Which of 9 crystals that contain tin has a band gap of 0.430 eV, within 0.030 eV? The band gap is calculated one candidate at a time with vdW-DF in SIESTA. The crystal structures were relaxed beforehand with PBEsol. Known values of the mean atomic mass for all candidates:

\begin{tabular}{lrr}
\hline
candidate & structure & mean atomic mass (u) \\
\hline
SiGeSn2N4 & Cm & 49.3 \\
BaAl2SnO6 & R32 & 40.6 \\
La2ZnPd2Sn & Pc & 112.5 \\
MgGe2SnN4 & Cm & 43.0 \\
Si3GeSn2 & I-4m2 & 65.7 \\
Si3Ge3SnC & Cm & 54.1 \\
CuAg2Sn & Pmn2\_1 & 99.5 \\
Zr3Sn & Pm-3n & 98.1 \\
La2ZnCu2Sn & Pc & 98.2 \\
\hline
\end{tabular}

Earlier results for crystals that contain tin show that those with a higher mean atomic mass mostly have a smaller band gap. This guides the choice.

We start with CuAg2Sn, which gives 0.000 eV. The value is below the target, so we pick a lower mean atomic mass. Si3GeSn2 has 65.7 u and gives 0.416 eV. This meets the target of 0.430 eV. The search ends here.